Calculations at the PBE level in CP2K are used here to find at which share of Ti replaced by Hf the lattice parameter b of Ti3VO8 (Cm) equals 3.9143 Å, within 0.0080 Å. At present, the calculations can be carried out at 0, 33.3, 66.7 and 100 % only.

The search begins at 33.3 %, which gives 3.8172 Å. Next comes 0 %, because the value is too low and one run alone does not tell which way to go. This gives 3.7557 Å. Using a straight line through the two latest results gives about 86 %, and the run at 100 %, the nearest setting, gives 3.9195 Å. Here the result falls within the tolerance around the target 3.9143 Å, and the search ends.

The table below lists every run described above, in the order in which it was made.

| share replaced (%) | b (Å) |
|---|---|
| 33.3 | 3.8172 |
| 0 | 3.7557 |
| 100 | 3.9195 |